# Matching a wanted volume per atom within crystals of space group P4/nmm

Candidates: 8 crystals of space group P4/nmm. Target volume per atom: 11.953 Å³, within 0.200 Å³. Method: HSE06 in the unnamed plane-wave code, one candidate at a time. The mean atomic mass of all candidates is already at hand:

\begin{tabular}{lr}
\hline
candidate & mean atomic mass (u) \\
\hline
CeSnO4 & 53.8 \\
TaNi & 119.8 \\
TaPt & 188.0 \\
TaPd & 143.7 \\
AlAu & 112.0 \\
TaRh & 141.9 \\
ZnAu & 131.2 \\
TiVN & 37.6 \\
\hline
\end{tabular}

Earlier results cover crystals of space group P4/nmm. In these, the volume per atom is mostly larger where the mean atomic mass is higher. The search uses this as a guide.

1. The first candidate is ZnAu. Its volume per atom comes out at 16.314 Å³.
2. The result exceeds the target. So the search moves to a lower mean atomic mass, picking TiVN (37.6 u). The result is 10.798 Å³.
3. Linear estimate for the mean atomic mass: about 57.2 u. Nearest remaining candidate: CeSnO4, at 53.8 u. Result: 11.965 Å³.

This is the crystal sought. The search ends after three runs.